Target: a minimum direct gap of 0.48 eV, tolerance 0.06 eV, among 9 crystals that contain lead. The calculations use revPBE in VASP 6.6.1 and treat one candidate at a time.

The mean nearest-neighbour distance of each candidate is known from earlier calculations and appears below.

```
candidate           mean nearest-neighbour distance (Å)
CdPb3S4 (Pmmm)                                     2.91
MgPb2SeS2 (P3m1)                                   2.87
Mg2PbSe2S (P-3m1)                                  2.81
Zn5PbS6 (P3m1)                                     2.42
SnPb2SeS2 (P3m1)                                   2.96
Cd2PbSe2S (P-3m1)                                  2.90
GePb2SeS2 (P3m1)                                   2.84
MgNb2Pb3O9 (P-3m1)                                 2.13
Sr2HfPbO6 (Fm-3m)                                  2.26
```

Earlier results on crystals that contain lead guide the selection. Where the mean nearest-neighbour distance is larger, the minimum direct gap is mostly smaller.

1. We start with GePb2SeS2. Its minimum direct gap comes out as 0.67 eV.
2. The value is too high. Next comes CdPb3S4, with a larger mean nearest-neighbour distance of 2.91 Å, and it gives 0.51 eV.

This crystal is the one the search looks for, and the search ends after two runs.